Tuning the volume per atom of ZnCd3Te4 (P-43m) through the strain along [110] under uniaxial stress

For ZnCd3Te4 (P-43m), we look for the strain along [110] under uniaxial stress that brings the volume per atom to 31.77 Å³, allowing a deviation of 0.02 Å³, and we do so by running bond-order calculations in LAMMPS. The calculations, however, can be carried out only at -3.6, -2.4, -1.2 and 0 %, so any answer has to come from among these settings.

Our first run is made at 0 % and returns 32.26 Å³. We know that stretching a crystal usually gives it more volume. With the current value too high, this points us toward -2.4 %, and the run there gives 31.93 Å³.

If we draw a straight line through the last two results, it meets the target at roughly -3.6 %. We therefore run at -3.6 %, the closest setting available, and obtain 31.76 Å³. The result therefore lies close enough to the target of 31.77 Å³, and we stop after three runs.